Which of these 12 crystals of space group P3m1 reaches a density of 9.456 g/cm³, within 0.200 g/cm³? Candidates are calculated singly with PBE in VASP 6.6.1. For each candidate, the mean atomic mass is given:

```
candidate,mean atomic mass (u)
Al2GaSb3,81.49
Zn5HgSe3S3,71.72
Cu4Te2SeS,77.55
CrWP2,74.45
BaSrCaMgGe2O8,40.18
VInC2,47.45
Sc2GaBBi4,125.80
Al2CdGeC,50.20
ZrHfCrN3,60.62
AgAuSn2,135.56
Sc3Al2BN6,23.64
Al4InBN6,26.47
```

For crystals of space group P3m1, earlier results show that those with a higher mean atomic mass mostly have a higher density, so the choice follows mean atomic mass. The search begins with VInC2, giving 5.611 g/cm³. Too low, so the next pick has a higher mean atomic mass: Sc2GaBBi4, 125.80 u, giving 6.516 g/cm³. This is too low, so a crystal with a higher mean atomic mass comes next: AgAuSn2, with a mean atomic mass of 135.56 u. It gives 9.438 g/cm³. This is the one looked for. It agrees with 9.456 g/cm³ within the tolerance.